For Al2CuIr (P4/mmm), the question is which pressure yields a density of 9.85 g/cm³, within 0.02 g/cm³. The answer is sought through PBEsol calculations performed with GPAW. Calculations are available only at the following settings: 0, 2, 4 and 8 GPa.

A first calculation is made at 4 GPa, with the result 9.96 g/cm³.

At this stage the result is too high. It is known that pressure raises the density. The search therefore moves to 0 GPa, where the value is 9.75 g/cm³.

A straight line through the last two runs reaches the target at about 1.9 GPa. The nearest available setting, 2 GPa, gives 9.85 g/cm³.

With this result inside the tolerance, the search stops.